Among 10 films that contain mercury, the aim was to find one with a surface energy of 0.374 J/m² within 0.009 J/m². The surface energy was calculated for one candidate at a time with MACE-MPA-0+D3(BJ) in MACE 0.3.16.

Previously calculated values of the mean nearest-neighbour distance for the candidates are summarised below.

| candidate | crystal structure | film | mean nearest-neighbour distance (Å) |
|---|---|---|---|
| ZnHgSeS(11-20) | P3m1 | 6.2 Å | 2.39 |
| MgHgO2(11-20) | P3m1 | 10.1 Å | 2.01 |
| BaHgO2(11-20) | R-3m | 6.3 Å | 2.14 |
| Hg5SeS4(100) | I-4m2 | 6.3 Å | 2.54 |
| Cd3Hg2SeS4(11-20) | R3m | 8.5 Å | 2.52 |
| HgS(110) | zinc blende | 16.6 Å | 2.52 |
| CdHgSeS(11-20) | P3m1 | 6.5 Å | 2.56 |
| HgCdSe2(11-20) | P3m1 | 6.6 Å | 2.63 |
| ZnHg2SeS2(11-20) | P3m1 | 4.2 Å | 2.42 |
| K2HgO2(100) | I4/mmm | 3.9 Å | 2.21 |

The choice was guided by earlier results for films that contain mercury, in which a larger mean nearest-neighbour distance mostly went with a lower surface energy. The search began with BaHgO2(11-20), which gave 0.572 J/m². The next candidate, CdHgSeS(11-20), was chosen for its larger mean nearest-neighbour distance of 2.56 Å, because the previous value was too high. It gave 0.380 J/m². This value agreed with the target of 0.374 J/m² within the tolerance, and the crystal was taken as the one sought.